Selection of a crystal with a given minimum direct gap from a set of crystals of space group R3m

Calculations with PBE0 in VASP 6.6.1 are used to find, among 9 crystals of space group R3m, a crystal whose minimum direct gap equals 3.11 eV to within 0.08 eV. Only one candidate is calculated at a time. Structural relaxation was carried out with r2SCAN before the calculations reported here. The mean atomic mass of each candidate is already known and is listed in the following table.

```
candidate	mean atomic mass (u)
ZrSiC2	35.83
MgZnO2	30.42
Zn2TeSe	84.33
NaPCO	20.49
AlCuS2	38.66
AlBAsN	31.68
CuSiPS	38.67
AlInP2	50.94
AlGaIn2P4	56.28
```

Among crystals of space group R3m, earlier results indicate that the minimum direct gap is mostly smaller where the mean atomic mass is higher. This trend was used in selecting candidates. The first candidate is NaPCO, for which a minimum direct gap of 4.83 eV is obtained. A crystal with a higher mean atomic mass is required because the result lies above the target. AlInP2, with a mean atomic mass of 50.94 u, is calculated next and gives 3.07 eV. As this value lies within the tolerance of the target, the search among the crystals was concluded with this candidate.